Goal: a mean nearest-neighbour distance of 1.8558 Å (tolerance 0.0005 Å) for Cu4O3 (I4_1/amd), by adjusting the biaxial strain in the (110) plane. Method: r2SCAN in the unnamed code. Calculations can be carried out at -2.4, -1.6, -0.8 and 0 % and at no other setting.

Starting point: 0 %, result 1.8596 Å. At this point the result is too high. I know that stretching a crystal usually moves its atoms apart, so the next setting to try is -0.8 %. It gave 1.8561 Å. The result lies within the tolerance of the target, so no further runs are needed.